Among 8 crystals of space group I-42m, a crystal with an effective hole mass of 0.48 mₑ, within 0.04 mₑ, is sought. Calculations with PBEsol+D3 in SIESTA are carried out for one candidate after another. The band gap of each candidate, known from earlier calculations, is listed in the following table.

| candidate | band gap (eV) |
|---|---|
| Li2CdSnS4 | 1.9 |
| KLaSn2O6 | 1.4 |
| Ga3AlAs4 | 0.9 |
| Mg2AlCuSe4 | 1.6 |
| K6ZnCdH10 | 3.4 |
| Al4Sb3As | 1.1 |
| KAg2PS4 | 1.0 |
| AlGaTl2Se4 | 0.3 |

The choice was guided by earlier results for crystals of space group I-42m, in which the effective hole mass is mostly larger where the band gap is larger.

For the first candidate, K6ZnCdH10, a value of 1.63 mₑ is found. With the result too high, KLaSn2O6 is taken next, as its band gap of 1.4 eV is smaller. It gives 1.29 mₑ. Since the value is too high, a candidate with a smaller band gap is chosen. AlGaTl2Se4 (0.3 eV) gives 0.47 mₑ. The target of 0.48 mₑ is matched within the tolerance by this crystal, and the search was closed after three runs.